The task is to find the pressure at which B (R-3m) has a change in volume per atom of -1.1 %. A deviation of 0.1 % is allowed. Each run is a calculation with PBEsol, done in GPAW. Only the following settings can be computed: 2.5, 5, 7.5 and 10 GPa.

At 10 GPa, the first calculation gives -4.1 %.

Step 2. The value from the first run is too low. That run used an end setting, so all remaining settings lie on one side of it. We take 5 GPa next. The result is -2.2 %.

A straight line through the last two runs reaches the target at about 2.1 GPa. The nearest setting available is 2.5 GPa. It gives -1.1 %.

This is within the tolerance, so the search ends.

For reference, the runs are listed below in the order in which they were made.

```
pressure (GPa)	change in volume (%)
10	-4.1
5	-2.2
2.5	-1.1
```